# Search among crystals that contain indium for a crystal with a given band gap

Candidates from 12 crystals that contain indium are calculated one by one with HSE06 in VASP until one has a band gap of 5.2 eV within 0.2 eV. Prior to these calculations, the structures were relaxed with PBE. For all candidates, the mean atomic mass is known beforehand and listed below.

```
candidate             mean atomic mass (u)
Ga2In2SbN3 (Amm2)                       67
AlInO3 (R3c)                            38
In4SbAs3 (P-43m)                       101
GaIn5As6 (Cm)                           91
GaInAsP (Pmc2_1)                        73
Y3InN4 (R-3m)                           55
Ga2In4Sb3As3 (P-4m2)                    99
YScAlInO6 (R3)                          37
LaGaIn2O6 (R3)                          53
InAs (NiAs type)                        95
AlIn2P3 (Imm2)                          58
Al2InBN4 (Pm)                           29
```

For crystals that contain indium, earlier results indicate that the band gap is mostly smaller where the mean atomic mass is higher. This guides the choice.

We start with Ga2In2SbN3, whose band gap comes out as 0.0 eV. Too low. The next candidate has a lower mean atomic mass: YScAlInO6, at 37 u, gives 5.3 eV. This is the crystal sought, and the search ends.